Of 12 films that contain vanadium, one with a density of states near the Fermi level of 0.90 states/eV per atom, within 0.03 states/eV per atom, is sought. Each candidate is calculated in turn with PBE in VASP 6.6.1. Values of mean nearest-neighbour distance from earlier calculations are as follows.

| candidate | crystal structure | film | mean nearest-neighbour distance (Å) |
|---|---|---|---|
| V3CN2(10-10) | P-3m1 | 5.1 Å | 1.873 |
| Ta2VC3(110) | – | 10 Å, V at the surface | 2.117 |
| VB(110) | rock salt | 10.6 Å | 2.107 |
| HfVO4(010) | Cmmm | 13.3 Å | 1.940 |
| VNiF(11-20) | R3m | 3.9 Å | 2.126 |
| VCr2Te4(001) | C2/m | 6.1 Å | 2.561 |
| TaV(100) | Cmmm | 8.0 Å | 2.606 |
| VCoSi(010) | Pnma | 7.1 Å | 2.302 |
| VAu4(110) | I4/m | 13.8 Å | 2.814 |
| VMoAs2(10-10) | P-3m1 | 8.6 Å | 2.453 |
| NbVO4(100) | Imm2 | 6.0 Å | 1.850 |
| TaVN2(11-20) | P-6m2 | 4.3 Å | 2.013 |

Earlier results for films that contain vanadium show that those with a larger mean nearest-neighbour distance mostly have a higher density of states near the Fermi level. This guides the choice among the candidates. Run 1, Ta2VC3(110): 0.44 states/eV per atom. Since the last result is too low, the next candidate has a larger mean nearest-neighbour distance: VCr2Te4(001), at 2.561 Å, giving 0.89 states/eV per atom. This crystal is the one sought, and the search ends.